Which of these 11 films that contain tantalum has an ionisation energy of 5.25 eV, within 0.10 eV? We calculate the ionisation energy one candidate at a time with PBEsol in Quantum ESPRESSO 7.5. We already have the band gap for all candidates from earlier calculations. Here they are.

| candidate | crystal structure | film | band gap (eV) |
|---|---|---|---|
| LiLa2TaO6(010) | P2_1/c | 5.8 Å | 3.362 |
| MgTa2O6(001) | P4_2/mnm | 13.8 Å | 2.698 |
| LaTaN2O(110) | Fmmm | 5.6 Å | 2.005 |
| TiTaO4(110) | I4_1md | 9.5 Å | 0.165 |
| Li4TaAlO6(010) | Amm2 | 15.5 Å | 3.197 |
| TaNO(010) | P2_1/c | 10.1 Å | 0.657 |
| Ba2TaBiO6(010) | C2/m | 12.1 Å | 2.469 |
| TaBiTe4(100) | Pmn2_1 | 7.7 Å | 0.494 |
| TaCuO3(11-20) | R-3c | 10.3 Å | 1.272 |
| TaBiO4(110) | I4_1/amd | 10.5 Å | 3.051 |
| TaAgO3(11-20) | R-3c | 5.5 Å | 2.202 |

Earlier results for films that contain tantalum show that those with a larger band gap mostly have a higher ionisation energy. We use this to choose the next candidate.

First up is TaBiTe4(100), which gives 4.83 eV. The result falls short, so we pick TaNO(010), whose band gap is larger at 0.657 eV. We get 3.19 eV. That run for TaNO(010) moved away from the target. Band gap does not settle it by itself, and we carry on. Since that is too low, we choose Ba2TaBiO6(010), with a larger band gap of 2.469 eV, and obtain 5.19 eV. That is close enough to 5.25 eV. This crystal is the answer, and the search took three runs.